**Finding the biaxial strain in the (001) plane that gives NaLiV2O6 (C2/c) the wanted density**

Target: a density of 2.81 g/cm³ for NaLiV2O6 (C2/c), within 0.01 g/cm³, to be reached by adjusting the biaxial strain in the (001) plane. Runs use PBEsol in VASP. Calculations are available at -2, -1, 0, +1 and +2 % and at no other settings.

A first calculation at -1 % yields 2.85 g/cm³. Current result too high, and stretching a crystal usually lowers its density, so the search moves to +1 %. Result: 2.77 g/cm³. Following a straight line through the last two runs, about 0.0 % should hit the target. At 0 %, the nearest setting available, the result is 2.81 g/cm³. Target reached within the tolerance after three runs, so no further runs are needed.